The aim is to find, among 13 crystals of space group P-6m2, a crystal whose density is 4.936 g/cm³, to within 0.400 g/cm³. Candidates are calculated one after the other using SCAN in VASP 6.6.1.

The table below gives the known mean atomic mass for each candidate.

```
candidate	mean atomic mass (u)
Li2CdSn	61.25
Na2Be2SbAs	43.45
W3Mo2N5	81.35
Li6AsP	18.44
LuIn2Bi2As	149.58
Li6TeC	22.66
ScV2N2Cl	35.05
Ti2W3N5	71.73
Li2CdSi	38.59
InAgBi2	160.16
InBiS2	96.98
Li2CdGe	49.73
Ca3SeS2	43.89
```

The choice here is guided by earlier results for crystals of space group P-6m2, where a higher mean atomic mass has mostly come with a higher density.

1. The search starts with LuIn2Bi2As, which gives 6.908 g/cm³.
2. That is above the target. Next comes InBiS2, with a lower mean atomic mass of 96.98 u, and it gives 5.608 g/cm³.
3. A linear estimate from the last two results points to a mean atomic mass of about 69.79 u. Ti2W3N5, at 71.73 u, is the nearest of those left, and its result is 12.001 g/cm³.
4. Against the rule of thumb, Ti2W3N5 ends up further from the target. Clearly the mean atomic mass is not the only thing that matters here, so the search continues. To bring the value down, a crystal with a lower mean atomic mass is needed. Li6AsP, with a mean atomic mass of 18.44 u, gives 2.010 g/cm³.
5. The last two results, joined by a straight line, suggest a mean atomic mass of about 34.05 u. Next is therefore ScV2N2Cl, at 35.05 u, the nearest remaining candidate, giving 4.749 g/cm³.

So this is the crystal in question, and the search stops after five runs.